Question: which of 13 crystals of space group R-3m has a volume per atom of 23.4 Å³, within 0.6 Å³? The volume per atom is calculated with PBE in VASP 6.6.1, one candidate at a time. The mean atomic mass of each candidate is already known:

```
candidate   mean atomic mass (u)
CuBiBr4                     98.7
Nd2Fe15Mo2                  69.4
Na3Au3Sb2                  112.9
CaCdF4                      38.1
Ca2N                        31.4
CrW4                       157.5
MgSiAs2                     50.6
Sm4Cr3P6                    72.6
LaCo6Ni6B6                  47.9
TiNb4C2N3                   48.6
Lu2Mn3Co4                   83.4
TiCrC2                      31.0
La2InAgAu4                 161.0
```

Among crystals of space group R-3m, earlier results link the two properties. When the mean atomic mass is higher, the volume per atom is mostly larger. The choice follows this.

1. Start with Nd2Fe15Mo2. Result: 14.0 Å³.
2. The result is below the target. So the next pick is Na3Au3Sb2, with a higher mean atomic mass of 112.9 u. It gives 25.8 Å³.
3. From the last two results, a straight line gives a mean atomic mass of about 104.1 u. The candidate CuBiBr4, at 98.7 u, is nearest. It gives 29.9 Å³.
4. With CuBiBr4 the result got worse, not better. So the mean atomic mass is not the whole story. The search continues. Since the result is too high, the next candidate has a lower mean atomic mass. This is Sm4Cr3P6, with 72.6 u. Its result: 23.1 Å³.

That is close enough to 23.4 Å³. This crystal is the answer.